The aim here is to find the biaxial strain in the (11-20) plane at which the mean nearest-neighbour distance of Al2BiP (P3m1) reaches 2.4908 Å, within 0.0010 Å. Calculations with PBEsol in the unnamed code provide the answer. Runs are available at 0, +0.8, +1.6 and +2.4 % and at no other settings.

The search begins at 0 %, where the result is 2.4829 Å. So far the result is too low. Physics offers a guide here: stretching a crystal usually moves its atoms apart. Following that hint, the next run uses +0.8 % and yields 2.4905 Å. That falls inside the tolerance, which brings the search to a close.